# Adjustment of share of Na replaced by K to reach the required volume per atom of NaCl (rock salt)

The task is to determine the share of Na replaced by K that brings the volume per atom of NaCl (rock salt) to 26.859 Å³ within 0.400 Å³. All runs use PBEsol in Quantum ESPRESSO 7.5. Runs are available only at the following settings: 0, 25, 50, 75 and 100 %.

A first calculation at 0 % returns 22.050 Å³.

The extreme setting used first gave a value below the target, so the search continues on one side only, with 50 %. The result is 26.637 Å³.

The result meets the target of 26.859 Å³ within tolerance. The search ends after two runs.